Finding the pressure that gives AlGaAu2S4 (I-4) a chosen minimum direct gap

At what pressure does AlGaAu2S4 (I-4) reach a minimum direct gap of 0.66 eV, to within 0.02 eV? Calculations with LDA in SIESTA answer this. The geometries used here come from an earlier relaxation with PBE. Only the settings 0, 1.5, 3, 4.5 and 6 GPa are available for runs.

At 0 GPa, the first value obtained is 0.37 eV. The first run used the setting at one end of the range, and its value came out too low. That leaves only the settings on one side, so 3 GPa is tried next. It gives 0.53 eV. The linear estimate based on the last two results is about 5.4 GPa, so the next run is at 6 GPa, the nearest available setting. It gives 0.67 eV. That is within the tolerance, and the search is complete.

Summary of runs, earliest first:

| pressure (GPa) | minimum direct gap (eV) |
|---|---|
| 0 | 0.37 |
| 3 | 0.53 |
| 6 | 0.67 |